**HfTi2NbO8 (Cmm2): setting the density by pressure**

This brief seeks the pressure that brings the density of HfTi2NbO8 (Cmm2) to 6.358 g/cm³ within 0.010 g/cm³, using PBEsol in VASP. Only the following settings can be calculated: 0, 2.5, 5 and 10 GPa.

The search starts at 0 GPa, which gives 6.108 g/cm³. The value so far is too low. Since pressure raises the density, the next setting is 2.5 GPa, which gives 6.175 g/cm³. A linear estimate from the last two runs puts the target near 9.3 GPa. The closest setting available, 10 GPa, gives 6.363 g/cm³. This is within the tolerance, so the search ends.